Here the task was to find, among 9 films that contain antimony, a crystal with an ionisation energy of 4.949 eV (tolerance 0.100 eV). We worked through them one by one with PBEsol calculations in the unnamed code.

From earlier calculations we already had the mean nearest-neighbour distance of each candidate, listed below.

| candidate | crystal structure | film | mean nearest-neighbour distance (Å) |
|---|---|---|---|
| CaAgSb(010) | Pnma | 9.1 Å | 2.8395 |
| Mg2SbN3(110) | Cmc2_1 | 15.4 Å | 1.9942 |
| BSbO4(110) | I4_1/amd | 6.7 Å | 1.5952 |
| Al3InSb3As(11-20) | R3m | 4.3 Å | 2.6588 |
| AlIn4Sb5(010) | Cm | 9.1 Å | 2.7529 |
| ZnSnSbAs(11-20) | R3m | 4.3 Å | 2.5165 |
| GeSb2Te2Se2(10-11) | R-3m | 11.0 Å | 2.7131 |
| Al3Ga2Sb5(100) | C2 | 14.6 Å | 2.6659 |
| VSbO4(100) | I-4m2 | 3.9 Å | 1.7993 |

Among films that contain antimony, earlier results showed a larger mean nearest-neighbour distance mostly going with a lower ionisation energy, and that guided which candidate we picked.

1. We picked Al3InSb3As(11-20) to start with, and it came out at 4.289 eV.
2. With the result below the target, we chose ZnSnSbAs(11-20), which had a smaller mean nearest-neighbour distance at 2.5165 Å, and got 4.890 eV.

ZnSnSbAs(11-20) met the target with 4.890 eV, after two runs.